Goal: the strain along [110] under uniaxial stress at which the density of BeSe (zinc blende) reaches 4.331 g/cm³, within 0.006 g/cm³. Calculations with PBEsol in Quantum ESPRESSO 7.5 answer this. At present, runs can be done only at -2.4, -1.2, 0, +1.2 and +2.4 %.

The first run, at +1.2 %, gives 4.302 g/cm³. So far the result is too low, and stretching a crystal usually lowers its density. The search therefore moves to 0 %, giving 4.331 g/cm³. That lies within tolerance of the target of 4.331 g/cm³. The search ends after two runs.